### Search over biaxial strain in the (001) plane for the target band gap of AlGa2In3P6 (Cm)

At which biaxial strain in the (001) plane does the band gap of AlGa2In3P6 (Cm) reach 1.692 eV, within 0.010 eV? We answer this with HSE06@PBE calculations in GPAW 26.7.0. A relaxation with LDA precedes these calculations and supplies the crystal structures. The available runs cover 0, +0.75, +1.5 and +2.25 % and no other settings.

A first run at 0 % returns 1.975 eV. The first run uses a setting at the end of the available range and gives a value that is too high. Only settings on one side remain, so the next run uses +1.5 %, which gives 1.804 eV. A straight line through the last two runs reaches the target at about +2.48 %. The nearest available setting is +2.25 %, which gives 1.698 eV. The result matches the target of 1.692 eV within the tolerance, and the search stops after three runs.